For PtSn4 (Ccce), which strain along [001] under uniaxial stress gives a density of 9.132 g/cm³? Within 0.010 g/cm³ is close enough. Calculations with PET-MAD-S 1.6 in UPET 0.3.1 will tell. Bear in mind that the runs are limited to -3, -1.5, 0, +1.5 and +3 %.

Run one, at -1.5 %, returns 9.323 g/cm³.

The result so far is too high. Physics gives a guide here: stretching a crystal usually lowers its density. Following it, we choose +1.5 % and obtain 9.199 g/cm³.

From the last two runs, a linear estimate gives roughly +3.1 %. The closest setting we can use is +3 %. There the value is 9.131 g/cm³.

That lies within the tolerance. The search is complete after three runs.

The following table gathers the runs just described. The order is that in which they were made.

```
strain (%)  density (g/cm³)
-1.5                  9.323
1.5                   9.199
3                     9.131
```